The band gap of MgZn3S4 (Pmn2_1) as a function of the thickness of a film with (100) faces

For MgZn3S4 (Pmn2_1), we look for the thickness of a film with (100) faces that brings the band gap to 2.731 eV, allowing a tolerance of 0.020 eV. Each run is a PBEsol calculation in Quantum ESPRESSO 7.5. We are restricted here to a fixed set of settings, namely 3.8, 5.7, 7.7 and 9.6 Å.

A first run at 7.7 Å gives a value of 2.814 eV. We are too high so far, but one point alone does not show the direction. A run at 9.6 Å gives 2.725 eV. With 2.725 eV at 9.6 Å, the target of 2.731 eV is met. This took two runs in all.